Exercise: setting the density of Ge2N2O (Cmc2_1) by changing the strain along [010] under uniaxial stress

The goal is to find the strain along [010] under uniaxial stress that brings the density of Ge2N2O (Cmc2_1) to 4.384 g/cm³, with a tolerance of 0.007 g/cm³. Each run is a BEEF-vdW calculation in VASP. Keep in mind that runs exist for -2, -1, 0, +1 and +2 % only.

At +2 %, the first calculation gives 4.357 g/cm³. At this point the result is too low, and stretching a crystal usually lowers its density. The search therefore continues with 0 %, which yields 4.420 g/cm³. The linear estimate from the last two runs is about +1.1 %. Of the available settings, +1 % is nearest. It gives 4.389 g/cm³. This is within the tolerance, so the search ends here.